# Crystals of space group P-3m1: screening for a target width of the top valence band

The task is to find which of 8 crystals of space group P-3m1 has a width of the top valence band of 1.00 eV, within 0.06 eV. The width of the top valence band is calculated for one candidate at a time with r2SCAN in the unnamed code. Earlier calculations provide the volume per atom for every candidate, as given in the following table.

| candidate | volume per atom (Å³) |
|---|---|
| Ga2S3 | 19.99 |
| K2TiF6 | 14.40 |
| Mg3Sb2 | 26.18 |
| La2O3 | 16.43 |
| ScAgSe2 | 21.79 |
| RbScS2O8 | 15.94 |
| Ba3As2 | 38.20 |
| BaMg2FeH8 | 10.26 |

In earlier work on crystals of space group P-3m1, crystals with a larger volume per atom have mostly shown a larger width of the top valence band. The next candidate is chosen with this in mind. Starting with K2TiF6, the result was 0.18 eV. As the value is too low, the search moved to a larger volume per atom, choosing ScAgSe2 (21.79 Å³). The calculation gave 1.78 eV. The straight line through the two latest results met the target at a volume per atom of about 18.19 Å³, and La2O3, at 16.43 Å³, was the nearest candidate left. It gave 0.38 eV. Drawing a straight line through the previous two results pointed to a volume per atom of about 18.80 Å³. Among those left, Ga2S3 (19.99 Å³) was closest. Its result was 0.97 eV. The result matches the target of 1.00 eV, so this is the crystal that was looked for. The search took four runs.